## Biaxial strain in the (0001) plane as a control on the strain normal to the plane of ZnCd3S4 (P3m1)

We ask at which biaxial strain in the (0001) plane the strain normal to the plane of ZnCd3S4 (P3m1) reaches -2.0 %, within 0.2 %, and answer with LDA calculations in VASP 6.6.1. Runs are available at -2.4, -1.2, +1.2 and +2.4 % and at no other setting.

Our first run uses -2.4 % and returns 2.0 %. The value so far is too high. Since a crystal that is stretched in a plane usually gets thinner across it, the search moves to -1.2 %, which gives 1.0 %. The last two runs define a straight line that hits the target at about +2.4 %. We calculate at the nearest available setting, +2.4 %, which gives -2.0 %. This is within the tolerance, so the search ends.